Using r2SCAN in VASP, we search for the biaxial strain in the (001) plane at which the minimum direct gap of Ta3VO10 (Amm2) equals 2.444 eV to within 0.008 eV. The calculations, however, can be carried out only at -1.6, -0.8, 0, +0.8 and +1.6 %, so any answer has to come from among these settings.

At 0 %, the first calculation gives a value of 2.398 eV. That lies below the target. With only one run we do not yet know which way to move, so we add a run at +0.8 %, which yields 2.350 eV.

If we draw a straight line through the last two results, it meets the target at roughly -0.77 %. We therefore run at -0.8 %, the closest setting available, and obtain 2.449 eV. The result therefore lies close enough to the target of 2.444 eV, and we stop after three runs.

All of the runs described above appear in the table below, which keeps them in the order in which they were made.

| strain (%) | minimum direct gap (eV) |
|---|---|
| 0 | 2.398 |
| 0.8 | 2.350 |
| -0.8 | 2.449 |